### Pressure needed for a given lattice parameter a in HC2 (P2_1/c)

Which pressure gives HC2 (P2_1/c) a lattice parameter a of 9.64 Å, to within 0.01 Å? rVV10 runs in VASP settle this. Only the settings 0, 1, 2 and 3 GPa are available for runs.

The search starts at 0 GPa, which gives 9.87 Å. So far the value is too high, and pressure usually shortens the lattice parameters. Hence the next run uses 2 GPa. Result: 9.64 Å. The result is close enough to 9.64 Å, and the search is complete after two runs.